The task is to find the pressure that puts the lattice parameter a of Al2Au2C3 (R3m) at 3.3724 Å, with a tolerance of 0.0020 Å. We calculate with PBEsol, using VASP 6.6.1. The available settings are 0, 1.5, 3 and 4.5 GPa. There are no runs at any other setting.

The first calculation, at 0 GPa, yields 3.4136 Å. The value so far is too high. Since pressure usually shortens the lattice parameters, the next setting to try is 1.5 GPa, on the side that this points to. It gives 3.4002 Å. A linear estimate from the last two runs gives about 4.6 GPa. The closest available setting is 4.5 GPa, and it gives 3.3718 Å. That meets the target of 3.3724 Å within the tolerance, which ends the search.